Question: which of 10 sheets that contain sulfur reaches an ionisation energy of 7.29 eV, to within 0.07 eV? Candidates are run one after another with PBE0@PBE in GPAW 26.7.0. All geometries were relaxed with r2SCAN+D3(BJ) first, and the values here were calculated on those. Earlier calculations have already provided the band gap for all candidates. They are:

| candidate | form | band gap (eV) |
|---|---|---|
| WMoS4 | single layer | 3.0 |
| WSeS | 2 layers | 2.4 |
| GeSn3S8 | single layer | 2.7 |
| Hf2SeS3 | 2 layers | 2.4 |
| HfS2 | 2 layers | 2.8 |
| Bi2Sb2Te5S | 2 layers | 1.3 |
| Sn2Se3S | 2 layers | 2.2 |
| InS | single layer | 3.3 |
| W3MoS8 | 2 layers | 2.5 |
| SnSeS | single layer | 2.4 |

Earlier results for sheets that contain sulfur show that those with a larger band gap mostly have a higher ionisation energy. This helps decide which candidate to try next.

The search begins with W3MoS8, at 5.88 eV. That is too low, so next comes a crystal with a larger band gap: InS, at 3.3 eV. It gives 7.23 eV. That matches the target of 7.29 eV, so the search ends here.